For Cu4AgPt (Pm) we search for the biaxial strain in the (001) plane that gives a mean nearest-neighbour distance of 2.578 Å within 0.001 Å. Each run is an EAM calculation in LAMMPS. Runs are possible only at -0.5, 0, +0.5 and +1 %.

The first run, at 0 %, gives 2.581 Å.

The value so far is too high. Since stretching a crystal usually moves its atoms apart, the next setting to try is -0.5 %, which gives 2.576 Å.

We stop here with no setting that works. The results for -0.5 % and 0 % lie on either side of 2.578 Å, and these two settings are next to each other, so there is nothing in between to try. Neither is within the tolerance. The closest is -0.5 %, giving 2.576 Å, and a straight line between the two results crosses the target at about -0.30 %.